We vary the biaxial strain in the (001) plane for CsPbCl3 (cubic perovskite). The goal is a volume per atom of 36.7 Å³, within 0.1 Å³. The calculations use r2SCAN in VASP 6.6.1. The calculations can be done only at -1, -0.5, 0, +0.5 and +1 %.

We begin with -1 %. This gives 35.8 Å³. Our value is too low. It is known that stretching a crystal usually gives it more volume. This points to 0 % as the next setting. With 0 %, the value is 36.4 Å³.

Draw a straight line through the last two results. It meets the target near +0.50 %. The closest setting we can use is +0.5 %, which gives 36.7 Å³. This value is close enough to the target. No further runs are needed.

The following table summarizes each run from the steps above. Rows appear in the order of the calculations.

```
strain (%)  volume per atom (Å³)
-1                          35.8
0                           36.4
0.5                         36.7
```